The aim was to find the biaxial strain in the (11-20) plane at which the mean nearest-neighbour distance of V2MnCoAs2 (R3m) reached 2.2951 Å, within 0.0060 Å. This was done with PBE+U calculations in VASP 6.6.1. Only the settings -4.5, -3, -1.5 and 0 % were available for the runs.

The first run, at -1.5 %, gave 2.3374 Å. At this stage the result was too high. It is known that stretching a crystal usually moves its atoms apart, so the search moved to -4.5 %. There the value was 2.2745 Å. A straight line through the last two runs reached the target at about -3.5 %. The nearest available setting was -3 %, which gave 2.3064 Å. For -4.5 % and -3 %, two neighbouring settings, the results enclosed the target of 2.2951 Å without either coming within the tolerance. I therefore recorded -3 % as the closest, with 2.3064 Å. Along a straight line between the two results, the target was reached at about -3.5 %.